The question is at which share of In replaced by Ga the volume per atom of In2AsP (Cm) reaches 21.742 Å³, within 0.200 Å³. I answer it with PBEsol calculations in VASP 6.6.1. Keep in mind that the setup allows 0, 16.7, 66.7, 83.3 and 100 % and nothing else.

The first result, at 0 %, is 26.765 Å³.

The first run was made at an extreme of the available settings, and the value obtained was too high. Only the settings on one side therefore remain, and 66.7 % is taken next. It gives 23.039 Å³.

From the last two runs, a linear estimate gives about 90 %. The nearest available setting is 83.3 %, and there I get 22.199 Å³.

A straight line through the last two results points to about 92 %. I run 100 %, the closest setting available, and it gives 21.326 Å³.

Although 21.742 Å³ falls between the results for the neighbouring settings 83.3 % and 100 %, neither of them comes within the tolerance, so the search ends without a match. Of the two, 100 % comes closest with 21.326 Å³, and interpolating linearly between them puts the target near 92 %.

I put all the runs described so far into the following table, in the order I made them.

| share replaced (%) | volume per atom (Å³) |
|---|---|
| 0 | 26.765 |
| 66.7 | 23.039 |
| 83.3 | 22.199 |
| 100 | 21.326 |